Search over share of P replaced by As for a chosen lattice parameter a of Al2Ga3P5 (Cm)

This search sought the share of P replaced by As giving Al2Ga3P5 (Cm) a lattice parameter a of 12.806 Å, within 0.030 Å. All runs used PET-OMAD-S with UPET 0.3.1. Runs were possible only at 0, 40, 60, 80 and 100 %.

At 100 %, the first run gave 13.303 Å. An initial value above the target, obtained at the limit of the range, left settings on only one side to try. Next was 80 %: 13.196 Å. The last two results, joined by a straight line, pointed to about 7 %. The nearest setting was 0 %, which gave 12.789 Å. The result fell inside the tolerance, so no further runs were made. The search took three runs.

For reference, each run is listed below in order of execution.

| share replaced (%) | a (Å) |
|---|---|
| 100 | 13.303 |
| 80 | 13.196 |
| 0 | 12.789 |